Among 10 crystals of three elements, one with a formation energy of -0.5111 eV/atom to within 0.0500 eV/atom is sought. Each candidate in turn is calculated with PBE in Quantum ESPRESSO. The mean nearest-neighbour distance of every candidate is known from previous calculations and is collected in the following table.

\begin{tabular}{lr}
\hline
candidate & mean nearest-neighbour distance (Å) \\
\hline
ZrTiSi2 (Pmm2) & 2.71 \\
CoIr2Ru (C2/m) & 2.65 \\
ZrGe2Sn (P3m1) & 2.80 \\
TiCuBi (P6\_3/mmc) & 2.79 \\
LuAl3O6 (R-3) & 1.91 \\
TiNiSi2 (P4/mmm) & 2.60 \\
TaAgS2 (P6\_3mc) & 2.47 \\
GaInSb2 (R3m) & 2.74 \\
Li3AgO3 (P4\_2/mnm) & 1.95 \\
ZrTiCu2 (P4/mmm) & 2.69 \\
\hline
\end{tabular}

Among crystals of three elements, a larger mean nearest-neighbour distance has mostly gone together with a higher formation energy in earlier results, and the choice of candidates follows this trend.

First, ZrGe2Sn is calculated. Its formation energy comes out as -0.0709 eV/atom. Since the value is too high, CoIr2Ru is chosen next for its smaller mean nearest-neighbour distance of 2.65 Å. It yields 0.0318 eV/atom. The value for CoIr2Ru departs from the target, which the rule of thumb did not predict. The mean nearest-neighbour distance is thus not all that counts, and the search proceeds. Since the value is too high, TaAgS2 is chosen next for its smaller mean nearest-neighbour distance of 2.47 Å. It yields -0.7318 eV/atom. A straight line through the last two results puts the target at a mean nearest-neighbour distance of about 2.52 Å. Among the crystals left, TiNiSi2 comes nearest, with 2.60 Å, and it gives -0.4979 eV/atom. It is thus the crystal that was looked for.